Calculations with CHGNet 0.3.0 in the chgnet package, one candidate at a time, are used to find which of 10 crystals that contain gadolinium has a density of 8.155 g/cm³, allowing 0.200 g/cm³. For every candidate, the mean atomic mass is known in advance and given in the following table.

```
candidate,mean atomic mass (u)
GdZn (CsCl type),111.31
GdTaO4 (P2/c),67.03
NaGdGa6 (P4/mmm),74.82
GdPtSb (half-Heusler),158.03
GdY3Cu2O8 (Amm2),48.50
Gd2O3 (P-3m1),72.50
Gd2MoSiO8 (I-4),47.21
GdVO4 (I4_1/amd),45.36
GdSn3 (Cu3Au type),128.34
GdInAu (P-62m),156.35
```

Past results for crystals that contain gadolinium suggest that a higher mean atomic mass mostly comes with a higher density. The search leans on that tendency when picking candidates. To start with, GdZn is calculated and gives 7.808 g/cm³. The result falls short, which calls for a crystal with a higher mean atomic mass. The choice falls on GdSn3, at 128.34 u, and the calculation gives 8.117 g/cm³. This is within the tolerance of the target value, so this crystal is the answer.